## Crystals of space group R-3m that contain silicon screened for formation energy

Among 13 crystals of space group R-3m that contain silicon, the target is a formation energy of −0.3433 eV/atom to within 0.0300 eV/atom. Calculations use r2SCAN in GPAW and treat one candidate at a time. Values of volume per atom from earlier calculations are available for all candidates and are shown in the following table.

| candidate | volume per atom (Å³) |
|---|---|
| TiVSi2 | 15.466 |
| NiIrSi4 | 14.235 |
| NbMoSi2 | 16.234 |
| SiSn | 27.066 |
| NbWSi2 | 16.302 |
| CoNiSi4 | 12.747 |
| TaWSi2 | 16.282 |
| TaMoSi2 | 16.245 |
| NbVSi2 | 15.691 |
| TaNbSi2 | 16.957 |
| Nb2SiC | 14.172 |
| Rh3Si2Se2 | 16.313 |
| TaVSi2 | 15.720 |

Earlier results show a trend for crystals of space group R-3m that contain silicon. Those whose volume per atom is larger mostly have a higher formation energy, and this guides the selection. Candidate 1, NbMoSi2, yields 0.0173 eV/atom. The result exceeds the target. Moving to a smaller volume per atom, we take Nb2SiC (14.172 Å³), which gives −0.4658 eV/atom. Joining the last two results by a straight line gives a volume per atom of roughly 14.695 Å³. Among those left, NiIrSi4 is nearest at 14.235 Å³. It yields −0.4293 eV/atom. Too low. Next is NbVSi2, whose volume per atom is larger at 15.691 Å³. Result: −0.1159 eV/atom. Linear estimate from the last two results: a volume per atom of about 14.635 Å³. Nearest remaining candidate: TiVSi2 (15.466 Å³). Result: −0.2295 eV/atom. With five runs completed, the results and the guiding rule narrow the volume per atom of the wanted crystal to the range from 14.235 Å³ to 15.466 Å³. The candidate list contains no untried crystal in this range, so the search ends here. The nearest result was −0.4293 eV/atom, for NiIrSi4.